Which of 13 crystals that contain hafnium has a band gap of 2.33 eV, within 0.20 eV? Candidates are calculated one after another with PBE, run in ABINIT 10.8.3. Relaxation of the structures was done earlier, with PBEsol, a different method.

Listed below is the mean atomic mass of each candidate, known beforehand.

\begin{tabular}{lrr}
\hline
candidate & structure & mean atomic mass (u) \\
\hline
HfTaSi2 & Pmmm & 103.9 \\
Zr3Hf2N5 & I4/mmm & 70.1 \\
Zr6HfRuN8 & P2/m & 58.7 \\
BaHfAl2O6 & I-42m & 46.6 \\
HfSi3O8 & C2/m & 32.6 \\
HfBe & CsCl type & 93.8 \\
Zr2Hf2C3N & R-3m & 73.7 \\
Ba4HfO6 & R-3c & 74.9 \\
ZrHfSiGeO8 & I-4 & 41.5 \\
Cs4HfSnCl12 & R-3m & 69.7 \\
ZrHfC2O8 & I-4m2 & 35.1 \\
Hf3N4 & I-43d & 84.5 \\
HfN & NiAs type & 96.2 \\
\hline
\end{tabular}

Earlier results for crystals that contain hafnium show that those with a higher mean atomic mass mostly have a smaller band gap. This was used to guide the choice.

HfSi3O8 is calculated first. Its band gap comes out as 3.51 eV.

Above target, so the next candidate has a higher mean atomic mass: BaHfAl2O6 at 46.6 u, giving 3.47 eV.

Since the last value exceeds the target, a candidate with a higher mean atomic mass is chosen. Zr6HfRuN8 (58.7 u) gives 0.00 eV.

Result of the search: no match. The mean atomic mass of the wanted crystal is bounded by the results so far and by the search rule to the range from 46.6 u to 58.7 u. The untried candidates include no crystal in this range. The closest value, 3.47 eV, was obtained for BaHfAl2O6.